For Mo2Se3S (Pmn2_1), the aim is a volume per atom of 19.584 Å³ within 0.040 Å³. The biaxial strain in the (001) plane is varied, and each setting is calculated with r2SCAN+D3(BJ) in VASP. The available settings for this search are -2.4, -1.6, -0.8 and 0 %, so the answer has to be taken from these alone.

A first calculation at 0 % gives a value of 19.814 Å³. With the value too high, the choice of the next setting follows from the fact that stretching a crystal usually gives it more volume. Accordingly, −0.8 % is tried next, and it yields 19.572 Å³.

This lies within the tolerance, which completes the search. For reference, interpolation between the runs gives about −0.760 % as the setting for exactly 19.584 Å³.